For SrZrTiPbO6 (F-43m), the biaxial strain in the (001) plane is adjusted until the mean nearest-neighbour distance comes to 2.161 Å, within 0.001 Å. The mean nearest-neighbour distance is calculated with PET-OMat-S+D3(BJ) in UPET. Runs are available only at 0, +1.2, +2.4 and +3.6 %.

Starting at 0 %, the calculation gives 2.153 Å. The last result was too low. The next setting was chosen on the side indicated by a known effect. That effect is that stretching a crystal usually moves its atoms apart. With +2.4 %, the value is 2.165 Å. The last two runs, joined by a straight line, point to about +1.6 %. The next run is at +1.2 %, the nearest setting. It gives 2.159 Å. The settings +1.2 % and +2.4 % are neighbours. The target of 2.161 Å lies between their results. Neither result is within the tolerance. The closer one is +1.2 %, with 2.159 Å. A straight line between the two results reaches the target at about +1.6 %.